One at a time, candidates from 12 crystals with the hcp structure are calculated with MACE-MPA-0 in MACE 0.3.16, until one shows a maximum zone-centre phonon frequency without LO shift of 281.1 cm⁻¹ within 9.0 cm⁻¹.

The table below lists the mean nearest-neighbour distance of every candidate, taken from earlier calculations.

```
candidate  mean nearest-neighbour distance (Å)
Ni                                        2.49
Sn                                        3.37
Na                                        3.72
Be                                        2.20
Er                                        3.47
Mo                                        2.75
Yb                                        3.84
Lu                                        3.42
Pt                                        2.78
V                                         2.59
Rh                                        2.71
Ag                                        2.94
```

Earlier results for crystals with the hcp structure show that those with a larger mean nearest-neighbour distance mostly have a lower maximum zone-centre phonon frequency without LO shift. This guides the choice of the next candidate.

The first candidate is Lu, with a maximum zone-centre phonon frequency without LO shift of 71.0 cm⁻¹. The value falls short of the target. Next is Mo, which has a smaller mean nearest-neighbour distance (2.75 Å), and it gives 217.8 cm⁻¹. Joining the last two results with a straight line points to a mean nearest-neighbour distance of roughly 2.46 Å. Of those left, Ni, at 2.49 Å, is nearest. It gives 283.8 cm⁻¹. That matches the target of 281.1 cm⁻¹, and the search stops with this crystal.